**Setting the volume per atom of GaN (wurtzite) through the strain along [1-100] under uniaxial stress**

The task is to find the strain along [1-100] under uniaxial stress at which GaN (wurtzite) has a volume per atom of 11.56 Å³, within 0.02 Å³, using Stillinger-Weber in LAMMPS 22 Jul 2025. Calculations are available only at the following settings: -3, -1.5, 0, +1.5 and +3 %.

A first run is made at −3 %. It gives 11.33 Å³.

The value so far is too low. Since stretching a crystal usually gives it more volume, the next run uses 0 %, which gives 11.48 Å³.

A straight line through the last two runs reaches the target at about +1.6 %. The nearest available setting, +1.5 %, gives 11.56 Å³.

The result meets the target of 11.56 Å³ within the tolerance, so no further run is needed. The search took three runs.